## Setting the lattice parameter a of SrSe (rock salt) by varying the pressure

Sought: the pressure that brings the lattice parameter a of SrSe (rock salt) to 6.00 Å, within 0.01 Å. Each run uses r2SCAN in VASP 6.6.1. The available settings are 0, 2, 4 and 8 GPa. No other setting can be run.

Starting at 0 GPa, the result is 6.28 Å.

It is known that pressure usually shortens the lattice parameters. Because the current value is too high, the next run used 2 GPa and obtained 6.19 Å.

Drawing a straight line through the last two results puts the target near 6.2 GPa. The run at 8 GPa, the nearest setting, gives 6.00 Å.

That result is within the tolerance, and the search stops after three runs.